Calculations with LAMMPS 22 Jul 2025 at the rigid-ion Morse level are used to find the pressure at which BaSc2SnO6 (R32) has a density of 5.777 g/cm³ ± 0.030 g/cm³. Runs exist for 0, 4, 8, 12 and 16 GPa only. Other settings are not covered.

The search starts at 0 GPa, which gives 5.546 g/cm³. Value so far: too low. Physically, pressure raises the density. The search therefore moves to 4 GPa, with the result 5.698 g/cm³. The value moved toward the target but did not reach it, so 12 GPa is tried next. It gives 5.953 g/cm³. A linear estimate based on the last two runs gives 6.5 GPa. The closest available setting is 8 GPa. It yields 5.833 g/cm³. No setting reaches the target. 4 GPa and 8 GPa are neighbouring settings whose results bracket 5.777 g/cm³, but neither lies within the tolerance. The closest is 8 GPa, with 5.833 g/cm³. Linear interpolation between the two results reaches 5.777 g/cm³ at about 6.3 GPa.